Among 10 films that contain niobium, we look for one with a surface energy of 0.762 J/m², within 0.090 J/m². We calculate candidates one by one with PBEsol in VASP.

We already know the mean nearest-neighbour distance of each candidate from previous calculations. The values are as follows.

| candidate | crystal structure | film | mean nearest-neighbour distance (Å) |
|---|---|---|---|
| NbSiC2(11-20) | R3m | 9.6 Å | 1.9071 |
| NbWMo(11-20) | P3m1 | 4.5 Å | 2.5734 |
| TaNbCN(11-20) | P3m1 | 9.0 Å | 2.1176 |
| MgTaNbO6(100) | P-42_1m | 4.7 Å | 1.8752 |
| Nb2Cr2CN(110) | P4mm | 8.6 Å | 2.0149 |
| Nb4N3(100) | I4/mmm | 6.5 Å | 2.0962 |
| NbVN2(11-20) | P-6m2 | 8.6 Å | 2.0099 |
| NbMo2(10-10) | P-3m1 | 7.7 Å | 2.5628 |
| Nb2O5(010) | Pmmn | 12.9 Å | 1.8647 |
| NbSi2(0001) | P6_222 | 10.9 Å | 2.5725 |

Earlier results for films that contain niobium show that those with a larger mean nearest-neighbour distance mostly have a higher surface energy. We use this to guide the choice.

We begin the search with NbSi2(0001) and obtain 2.536 J/m².

Since the value lies above the target, we move to a smaller mean nearest-neighbour distance and take Nb2Cr2CN(110), at 2.0149 Å. It yields 2.152 J/m².

That is too high, so we turn to a crystal with a smaller mean nearest-neighbour distance: MgTaNbO6(100), with 1.8752 Å. It gives 1.045 J/m².

The value is too high. Next comes Nb2O5(010), whose mean nearest-neighbour distance of 1.8647 Å is smaller, and it gives 0.711 J/m².

The result lies within the tolerance of the target, which makes this the crystal we seek.